Which of 11 crystals that contain chlorine has a bulk modulus of 79 GPa, to within 3 GPa? The bulk modulus is calculated for one candidate at a time, with MACE-MPA-0 in MACE 0.3.16.

From previous calculations we already know the mean nearest-neighbour distance of each candidate. These values are collected in the following table.

```
candidate,mean nearest-neighbour distance (Å)
CsRbICl (P4mm),3.43
Y4PClO4 (P2/m),2.37
NaCl (rock salt),2.86
ZnCl2 (I-42d),2.31
Ga3Fe3N4Cl4 (Imm2),2.08
Li6CdCl8 (Fm-3m),2.62
CsRbAgAsCl6 (F-43m),2.79
Na2Li4MnCl8 (I4/mmm),2.62
CrCoCl2F2 (Cmmm),2.19
Bi4PClO4 (C2/m),2.40
Cs2Sr2Br3Cl3 (P-4m2),3.15
```

Previous work on crystals that contain chlorine shows that a larger mean nearest-neighbour distance mostly comes with a lower bulk modulus, which gives us a sensible order in which to try the candidates.

First, CsRbAgAsCl6 is calculated, giving a bulk modulus of 24 GPa. The value lies below the target, and the next choice is therefore CrCoCl2F2, with a smaller mean nearest-neighbour distance of 2.19 Å. Its result is 59 GPa. To bring the value up, we pick a crystal with a smaller mean nearest-neighbour distance: Ga3Fe3N4Cl4, at 2.08 Å. This gives 81 GPa. The target of 79 GPa is met within the tolerance, so this is the crystal we wanted.